The aim is to find, among 11 crystals that contain phosphorus, a crystal whose effective electron mass is 0.8 mₑ within 0.1 mₑ. We use LDA in CP2K and calculate one candidate at a time. Structure relaxation had been done separately, with PBEsol. From earlier calculations, the candidates have the following band gaps.

| candidate | band gap (eV) |
|---|---|
| Al4AsP3O16 (I-4) | 4.938 |
| Zn4Cd2Hg2P4Br3Cl (Fmm2) | 1.175 |
| Zn2GaPN4 (I-4) | 2.534 |
| Al2AsPO8 (I-4) | 4.617 |
| Cd2Si2Sb3P (C2) | 0.409 |
| AlGa2BP4 (P3m1) | 0.639 |
| Al3SbAsP (Pmm2) | 0.692 |
| LaP3O8 (Cm) | 4.311 |
| Al3GaAsP3 (R3m) | 1.359 |
| Al3In3As5P (Cm) | 0.614 |
| Ga4InAs2P3 (Cm) | 0.598 |

For crystals that contain phosphorus, earlier results suggest that the band gap and the effective electron mass tend to rise together. That helps in choosing which candidate to try.

First we calculate Zn2GaPN4 and obtain 0.3 mₑ. Since the value is too low, we move to Al2AsPO8, which has a larger band gap (4.617 eV). The result is 0.7 mₑ. This crystal is the one we were looking for.